Picking one of the crystals of space group R-3m that contain nickel by its Young's modulus

Which of 10 crystals of space group R-3m that contain nickel has a Young's modulus of 151.16 GPa, within 6.00 GPa? We calculate the Young's modulus with SevenNet-0 in SevenNet 0.13.0, one candidate at a time.

Here is the formation energy of each candidate, as found in earlier calculations.

| candidate | formation energy (eV/atom) |
|---|---|
| CoNi4Si10 | -0.4019 |
| Ni3Ir | 0.0805 |
| TaV2Co6Ni3 | -0.2104 |
| Co2Ni2RuSi10 | -0.4289 |
| Co4NiSi10 | -0.4645 |
| CoNiRu2Si8 | -0.4060 |
| Fe2CoNi | -0.0216 |
| MnFeCo3Ni3 | -0.0235 |
| FeNi2Pt | 0.0513 |
| Ni3SnPbS2 | -0.3635 |

To choose, we use what earlier results show for crystals of space group R-3m that contain nickel. Those with a higher formation energy mostly have a higher Young's modulus as well.

1. The first candidate is FeNi2Pt. Its Young's modulus comes out as 181.37 GPa.
2. We are above the target. So we look for a lower formation energy. MnFeCo3Ni3, at -0.0235 eV/atom, gives 124.56 GPa.
3. A linear estimate through the last two points gives a formation energy of about 0.0115 eV/atom. Among the remaining crystals, Fe2CoNi is nearest (-0.0216 eV/atom). We get 137.19 GPa.

So far the results point to a window. The wanted crystal should have its formation energy between -0.0216 eV/atom and 0.0513 eV/atom. That follows from the data and from the rule we searched by. But no untried candidate sits in that window, so the search closes empty. Closest so far: Fe2CoNi, with 137.19 GPa.